### Setting biaxial strain in the (001) plane so that ZrHfO4 (P-4m2) has the wanted volume per atom

Search over biaxial strain in the (001) plane for ZrHfO4 (P-4m2): the volume per atom should come to 11.573 Å³ within 0.030 Å³. Calculations: PET-OMat-S, UPET. The available settings are 0, +1, +2 and +3 %, and no runs can be made at other values.

First run at +2 %: 11.769 Å³. Current value: too high. It is known that stretching a crystal usually gives it more volume. This points to +1 % as the next setting, and it gives 11.582 Å³. That lies close enough to the target of 11.573 Å³, and the search stops here after two runs.